At which pressure does the density of Pd3Pt2Ge2Sn3 (P3m1) reach 10.390 g/cm³, within 0.030 g/cm³? PBEsol calculations in GPAW are used to find out. Runs are restricted to 0, 2, 4 and 6 GPa, with no intermediate settings possible.

A first calculation at 0 GPa returns 10.195 g/cm³. The value so far is too low. Since pressure raises the density, the next run uses 2 GPa, which gives 10.389 g/cm³. The search ends at 2 GPa, which gives 10.389 g/cm³ and so meets the target.